# Setting the Fermi velocity of LaMnAu2 (P4/mmm) by biaxial strain in the (001) plane

Target: a Fermi velocity of 4.29 ×10⁵ m/s for LaMnAu2 (P4/mmm), within 0.02 ×10⁵ m/s. Setting: biaxial strain in the (001) plane. Method: revPBE in VASP. For the record, PBEsol was used to relax the crystal structures before these values were calculated. The available settings are limited to -1, 0, +1 and +2 %.

First up is −1 %, giving 4.60 ×10⁵ m/s. Run one used an extreme setting, and its value was too high. That leaves settings on one side only, and +1 % comes next, giving 4.29 ×10⁵ m/s. That falls within tolerance, which finishes the search in two runs.